We search for the biaxial strain in the (001) plane that brings the volume per atom of HfSnO4 (Cmmm) to 12.86 Å³, allowing 0.02 Å³, using CHGNet 0.3.0+D3(BJ) in the chgnet package. The available runs cover 0, +0.8, +1.6 and +2.4 % and no other settings.

The first run, at 0 %, gives 12.47 Å³.

The value so far is too low. Since stretching a crystal usually gives it more volume, the next run moves to +1.6 %. It gives 12.73 Å³.

A linear estimate from the last two runs puts the target near +2.40 %. We run at +2.4 %, the closest available setting, and obtain 12.87 Å³.

With this, the target is met and the search is complete.